At which share of O replaced by S does SiGeO4 (I-4) reach a transverse speed of sound of 2.44 km/s, within 0.02 km/s? We answer that by running MACE-MPA-0 calculations in MACE 0.3.16. Keep in mind that the choices are 25, 50, 75 and 100 %. We can't do a run at any other setting.

At 75 %, the result is 2.50 km/s. We're over the target. To see which way things go, we try 100 %, and that gives 2.44 km/s. That's within the tolerance of the target, so we can stop here.